We looked for the biaxial strain in the (0001) plane at which the phonon-limited hole mobility at 300 K in the strained plane of ZnBeS2 (P3m1) comes to 60 cm²/(V s), allowing a tolerance of 2 cm²/(V s). Each run used PBEsol in Quantum ESPRESSO. The mobility also draws on other calculations: HSE06 bands from VASP, and GGA electron–phonon couplings from Quantum ESPRESSO. Calculations are available only at the following settings: -3, -1.5, 0, +1.5 and +3 %.

The search begins at -3 %, which gives 78 cm²/(V s). The first run sat at one end of the available settings and its value came out too high. That leaves only the settings on one side, so the next run uses -1.5 %, which gives 69 cm²/(V s).

A straight-line estimate through the last two runs lands at about 0.0 %. Since 0 % is the nearest available setting, that was run next, giving 60 cm²/(V s). This is within the tolerance of the target, so the search stops here after three runs.